# Memo: pressure needed to reach a target lattice parameter b for HfTi5Si6 (Pmmm)

The task is to locate the pressure at which HfTi5Si6 (Pmmm) reaches a lattice parameter b of 3.94 Å, with a tolerance of 0.01 Å. Calculations were done with PBEsol in GPAW. Only the following settings can be checked: 0, 5, 10 and 20 GPa.

The first run, at 5 GPa, gives 4.12 Å. The value so far is too high. Since pressure usually shortens the lattice parameters, the next run moves to 10 GPa, which gives 4.05 Å. The next setting comes from a straight line through the last two runs, which hits the target at roughly 17.9 GPa. Nearest available is 20 GPa, with 3.94 Å. This lies within tolerance of the target of 3.94 Å, and the search ends after three runs.

Each run discussed so far appears in the following table, listed in the order it was made.

```
pressure (GPa),b (Å)
5,4.12
10,4.05
20,3.94
```